I need the share of Na replaced by Li at which NaNO2 (Imm2) has a volume per atom of 14.0 Å³, with a tolerance of 0.2 Å³. To find it I ran PBE calculations in Quantum ESPRESSO 7.5 at several settings. Only the following settings can be run: 0, 33.3, 66.7 and 100 %.

My first setting was 100 %, which gives 10.7 Å³. I began at one end of the available settings. The value was too low, so the only settings left to try were on one side, and I continued with 66.7 %. It gave 11.8 Å³. A linear estimate from the last two points puts the target near 0 %. I ran the closest setting, 0 %, and got 14.0 Å³. This is close enough to the target of 14.0 Å³, and the search ends after three runs.